Which of 9 crystals of space group C2/m has a volume per atom of 19.866 Å³, within 0.300 Å³? The volume per atom is calculated with rev-vdW-DF2 in VASP, one candidate at a time. The mean atomic mass of the candidates, known in advance, is listed below.

```
candidate    mean atomic mass (u)
Sb2AsS2                        77
Sb2AsSe2                       95
HgCdTe2                       142
Sb2AsO2                        70
In2Te3                        122
Cd2Si2Te3S3                    76
ZnHgSe2                       106
Sc6Te7Se2                      88
Sb2AsTe2                      115
```

Among crystals of space group C2/m, a higher mean atomic mass has mostly gone with a larger volume per atom in earlier results, and the search uses this as a guide. Starting with Cd2Si2Te3S3, the result is 23.690 Å³. The result is too high. A crystal with a lower mean atomic mass follows, Sb2AsO2 at 70 u, and gives 19.916 Å³. Its result meets the target of 19.866 Å³ within the tolerance, and the search among the crystals ends.